## Finding the biaxial strain in the (001) plane that gives BN (zinc blende) a chosen volume per atom

This section searches for the biaxial strain in the (001) plane that gives BN (zinc blende) a volume per atom of 6.044 Å³, within 0.010 Å³, using CHGNet 0.3.0 in the chgnet package. Only the settings -2, -1, 0, +1 and +2 % can be used for runs.

At -1 %, the first calculation gives 5.878 Å³.

So far the result is too low, and stretching a crystal usually gives it more volume. The search therefore moves to +1 %, on the side that corrects this, and obtains 5.995 Å³.

A linear estimate based on the last two runs points to about +1.8 %. At +2 %, the closest setting available, we obtain 6.049 Å³.

With that, the target is reached within the tolerance and the workflow stops.